The aim is to find the biaxial strain in the (001) plane at which the volume per atom of Ti2NbAl9 (C2/m) reaches 15.89 Å³, within 0.03 Å³. This is determined by a series of PET-MAD-S 1.6 calculations in UPET. Within this study, a crystal can be evaluated at 0, +1, +2 and +3 % only.

The search begins at 0 %, where the result is 15.67 Å³. The result up to this point is too low. Given that stretching a crystal usually gives it more volume, the setting +1 % is examined next. It gives 15.90 Å³.

This agrees with the target of 15.89 Å³ within the tolerance, and the search ends after two runs. Interpolated between the runs, the setting that gives exactly 15.89 Å³ lies near +0.96 %.